Among 10 crystals that contain oxygen, the search looks for one whose density comes to 6.9 g/cm³, give or take 0.1 g/cm³, calculating candidates one by one with r2SCAN+D3(BJ) in the unnamed plane-wave code.

Each candidate comes with a known mean atomic mass, collected in the table below.

```
candidate          structure  mean atomic mass (u)
TaAgO3                 Fd-3m                  67.4
LiNbO3                  R-3c                  29.6
TaAgO3      cubic perovskite                  67.4
SrCaZrTiO6               I-4                  36.3
CaMgSn2O6                 R3                  39.8
Sr3LiNbO6               R-3c                  41.7
Zr3HfO8                P-42m                  48.3
LiLaTi2O6             P4/mmm                  33.8
Zr2SiGeO8                I-4                  34.3
La2AlGaO6               C2/m                  47.1
```

Past results for crystals that contain oxygen suggest that a higher mean atomic mass mostly comes with a higher density. The search leans on that tendency when picking candidates. The search starts with CaMgSn2O6, which gives 5.5 g/cm³. The value lies below the target. A higher mean atomic mass is needed, and Zr3HfO8, with 48.3 u, gives 7.2 g/cm³. A straight line through the last two results puts the target at a mean atomic mass of about 46.8 u. Of the crystals left, La2AlGaO6 comes closest with 47.1 u, and it gives 7.0 g/cm³. With that, the target of 6.9 g/cm³ is met within the tolerance, and the search has found its crystal after three runs.